Using VASP 6.6.1 with PBE, we locate the strain along [010] under uniaxial stress at which Ni3Cu2AgBi2 (Pmm2) reaches a mean nearest-neighbour distance of 2.624 Å to within 0.001 Å. The available settings are limited to -2.4, -1.6, -0.8 and 0 %.

A first run at 0 % gives a value of 2.631 Å. So far the result is too high. From physics, stretching a crystal usually moves its atoms apart. This points to -0.8 %, and the run gives 2.628 Å. The last two runs define a straight line that meets the target at about -1.87 %. We therefore calculate at -1.6 %, the nearest option, which gives 2.624 Å. This lies within the tolerance of the target, and the search ends here.